A minimum direct gap of 0.8 eV, to within 0.1 eV, is wanted from among 10 crystals of space group R3. The minimum direct gap is worked out in GPAW with WC, one crystal at a time. The structures used here were relaxed in advance at the r2SCAN level. The candidates, with their known mean atomic mass:

| candidate | mean atomic mass (u) |
|---|---|
| ScGa2InO6 | 40 |
| AlGa5N6 | 38 |
| Na2TaNbSe6 | 79 |
| NaNb2AgO6 | 41 |
| AlB5N6 | 14 |
| Na2TaNbO6 | 42 |
| AlIn5N6 | 57 |
| NaLiNb2O6 | 31 |
| Ga2InN3 | 49 |
| Ru4Si3Ge | 70 |

Among crystals of space group R3, a higher mean atomic mass has mostly gone with a smaller minimum direct gap in earlier results. The search uses this as a guide, within crystals of space group R3.

NaNb2AgO6 is calculated first and gives 2.2 eV. Above the target, so the search moves to a higher mean atomic mass. AlIn5N6, with 57 u, gives 0.2 eV. A straight line through the two latest results meets the target at a mean atomic mass of about 52 u. Ga2InN3 (49 u) is the nearest still untried, and it gives 0.8 eV. This is the crystal that was looked for, so the search ends here.